Runs with PBEsol in Quantum ESPRESSO determine at which biaxial strain in the (001) plane the Debye temperature of GaAs (zinc blende) comes to 318.60 K, within 0.70 K. Calculations can be run at 0, +1.5, +3 and +4.5 % only.

The first run, at +1.5 %, gives 329.47 K. Too high. With one run the direction is unknown, so a second run is made at +4.5 %: 318.86 K. The result is within the tolerance, and the search stops.